The search concerns 12 crystals of two elements, of which one with a bulk modulus of 23.4 GPa (within 5.0 GPa) is wanted. Each bulk modulus is calculated separately with LDA in SIESTA. The candidates are listed below together with their mean nearest-neighbour distance, taken from earlier calculations.

| candidate | structure | mean nearest-neighbour distance (Å) |
|---|---|---|
| AgAu3 | Cu3Au type | 2.8639 |
| GaAs | NiAs type | 2.6584 |
| SnS | rock salt | 2.8595 |
| GaAs | wurtzite | 2.4377 |
| HfSe2 | Pa-3 | 2.6512 |
| InTe | NiAs type | 3.0866 |
| InBi | P4/nmm | 3.1031 |
| TiH2 | I4/mmm | 1.8809 |
| Na3Bi | Fm-3m | 3.2287 |
| HfTe2 | CdI2 type | 2.8448 |
| GaPd | CsCl type | 2.6337 |
| MgO | rock salt | 2.0934 |

The choice is guided by earlier results for crystals of two elements, in which those with a larger mean nearest-neighbour distance mostly have a lower bulk modulus. As the first candidate, GaAs (wurtzite) is calculated, and its bulk modulus comes out as 73.4 GPa. This is too high, so a crystal with a larger mean nearest-neighbour distance is taken next: HfTe2, with 2.8448 Å. It gives 38.4 GPa. From a linear estimate through the last two results, the target corresponds to a mean nearest-neighbour distance of about 3.0193 Å. The closest remaining candidate is InTe, with 3.0866 Å, which yields 50.1 GPa. The value obtained for InTe does not follow the expected tendency and moves away from the target. The mean nearest-neighbour distance alone is thus not decisive, and the search proceeds. Since the target has been exceeded, Na3Bi is chosen for its larger mean nearest-neighbour distance of 3.2287 Å, and it gives 22.7 GPa. This crystal matches the target of 23.4 GPa, and the search is stopped.